# Identification of a crystal with a prescribed density among crystals that contain carbon

The task is to identify which of 12 crystals that contain carbon has a density of 5.329 g/cm³ within 0.300 g/cm³. Candidates are calculated one after another with PBEsol, using the unnamed code. The following table gives the known mean atomic mass of each candidate.

| candidate | mean atomic mass (u) |
|---|---|
| Zr2NbCN2 (Pm) | 52.56 |
| Zr3CN (R-3) | 59.94 |
| HfTa6C7 (Immm) | 96.30 |
| ZrHfSiC (Pmc2_1) | 77.45 |
| Ti2Ta5SiC6 (R3m) | 78.62 |
| TaSiC2 (R-3m) | 58.26 |
| ScInC3N6 (R3c) | 25.44 |
| Ti3WC4 (I4/mmm) | 46.94 |
| TaMoCS (P3m1) | 80.24 |
| SrGeCO (P3m1) | 47.06 |
| Sc2AlC2 (I4/mmm) | 28.18 |
| Ti4CN3 (Pmmm) | 30.69 |

For crystals that contain carbon, a higher mean atomic mass has been found in earlier results to go mostly with a higher density, and the selection was guided accordingly.

A first calculation is performed for Ti2Ta5SiC6 and yields a density of 11.323 g/cm³. A crystal with a lower mean atomic mass is required because the result lies above the target. Ti3WC4, with a mean atomic mass of 46.94 u, is calculated next and gives 7.872 g/cm³. As the value exceeds the target, a candidate with a lower mean atomic mass is chosen, namely Ti4CN3 (30.69 u), which yields 5.404 g/cm³. The search ends with Ti4CN3, for which 5.404 g/cm³ is obtained, meeting the target of 5.329 g/cm³.